Task: find the biaxial strain in the (001) plane at which the maximum atomic spin moment of CoCu3 (Cmmm) reaches 1.35 μB, within 0.01 μB. Calculations use PBEsol in VASP. Only -1.5, 0, +1.5 and +3 % are available as settings for the runs.

Starting at 0 %, the result is 1.32 μB. Too low. With one point the trend is unknown, so +3 % is tried next, giving 1.39 μB. Fitting a straight line to the last two results puts the target near +1.3 %. A run at +1.5 %, the nearest available setting, yields 1.35 μB. The search ends here, since the result is close enough to the target. Total: three runs.